Target maximum zone-centre phonon frequency without LO shift among crystals of space group Pmn2_1 that contain sulfur

Task: find which of 10 crystals of space group Pmn2_1 that contain sulfur has a maximum zone-centre phonon frequency without LO shift of 288 cm⁻¹, within 6 cm⁻¹. The maximum zone-centre phonon frequency without LO shift is calculated for one candidate at a time with PBEsol in VASP. The mean nearest-neighbour distance of every candidate is known from earlier calculations and is listed below.

| candidate | mean nearest-neighbour distance (Å) |
|---|---|
| FeTeS | 2.329 |
| RuSO | 1.869 |
| Pb2SeS | 2.953 |
| Ga2SeS | 2.385 |
| FeSeS | 2.246 |
| Mg2SeS | 2.476 |
| Cd2SeS | 2.552 |
| In2SeS | 2.581 |
| CdSe4S | 2.354 |
| GaInS2 | 2.382 |

For crystals of space group Pmn2_1 that contain sulfur, the maximum zone-centre phonon frequency without LO shift is mostly lower where the mean nearest-neighbour distance is larger, according to earlier results. The next candidate is chosen on this basis.

The search starts with CdSe4S, whose maximum zone-centre phonon frequency without LO shift comes out as 430 cm⁻¹. This is too high, so the next candidate has a larger mean nearest-neighbour distance: Cd2SeS, with 2.552 Å. It gives 284 cm⁻¹. This crystal is the match, found after two runs.